# Matching a set value of formation energy in a screen of crystals that contain lithium

The aim was to identify, among 11 crystals that contain lithium, a crystal whose formation energy equals -0.6360 eV/atom to within 0.0600 eV/atom. Calculations at the r2SCAN level were run with the unnamed code for one candidate at a time. For each candidate, the mean nearest-neighbour distance was determined in earlier calculations. These values are listed in the following table.

```
candidate   structure  mean nearest-neighbour distance (Å)
Sr2LiReO6       Fm-3m                                 2.07
Ac4LiHgGe2       R-3m                                 3.37
LiSn2BiO6          R3                                 2.09
LiNbCl3      P6_3/mmc                                 2.36
LiAgO          I4/mmm                                 1.98
Na3LiH4         Pm-3m                                 2.32
LiWAsO6          Imma                                 1.90
LiIn2Ge       Heusler                                 3.05
LiY2Si2        P4/mbm                                 2.70
LiAlTe2         I-42d                                 2.67
LiGaSb       P6_3/mmc                                 2.88
```

Earlier results for crystals that contain lithium show that those with a larger mean nearest-neighbour distance mostly have a higher formation energy. This is used to guide the choice of candidates. A first calculation for LiSn2BiO6 gave -1.7010 eV/atom. A result below the target was obtained, so LiY2Si2 was selected, having a larger mean nearest-neighbour distance of 2.70 Å. The calculation gave -0.7226 eV/atom. Since the last result was too low, a candidate with a larger mean nearest-neighbour distance was taken. For LiGaSb (2.88 Å), -0.2576 eV/atom was obtained. The search was ended without a match. From the results obtained so far and the rule by which the search was guided, the mean nearest-neighbour distance of the wanted crystal is expected to lie between 2.70 Å and 2.88 Å, but none of the untried candidates falls in that interval. The closest result was obtained for LiY2Si2, with -0.7226 eV/atom.